**The share of S replaced by N required for a target lattice parameter c in CdZnS2 (P3m1)**

A series of SevenNet-0 calculations with SevenNet 0.13.0 was used to identify the share of S replaced by N at which the lattice parameter c of CdZnS2 (P3m1) comes to 6.6346 Å, within 0.0100 Å. Calculations are available only at the following settings: 0, 5.56, 12.5 and 25 %.

The first run, at 12.5 %, gives 6.4534 Å. This lies below the target. A second run at 0 %, needed to determine the direction of change, yields 6.6402 Å. With the target of 6.6346 Å reproduced within the tolerance, the search is complete. Interpolated between the runs, exactly 6.6346 Å would be attained at roughly 0.37 %.